The goal is a density of 2.897 g/cm³, with a tolerance of 0.100 g/cm³, among 15 crystals of space group P1 that contain phosphorus. We work through them one by one with PBE calculations in VASP 6.6.1. For each candidate the mean atomic mass is already available, as listed below.

\begin{tabular}{lr}
\hline
candidate & mean atomic mass (u) \\
\hline
AlGa2P3 & 43 \\
B3P2 & 19 \\
P2Te & 63 \\
Ga3AsP2 & 58 \\
Ba2ZnP2 & 80 \\
AlInTl2B4Sb4P4 & 75 \\
Ga4AsP3 & 56 \\
Al4B3P & 21 \\
CdP & 72 \\
P4C & 27 \\
AlGaInTlP4 & 67 \\
GaP2 & 44 \\
Ga6In3BP10 & 54 \\
ZnInP & 70 \\
GaIn2P3 & 65 \\
\hline
\end{tabular}

So for crystals of space group P1 that contain phosphorus, the earlier results suggest a rule: when the mean atomic mass is higher, the density is mostly higher too. We use that to pick candidates.

Let's begin with B3P2. Its density is 2.771 g/cm³. We're under the target, so the next candidate should have a higher mean atomic mass. Al4B3P has 21 u, and it comes out at 2.863 g/cm³. This result falls within the tolerance, which makes this crystal the one being looked for.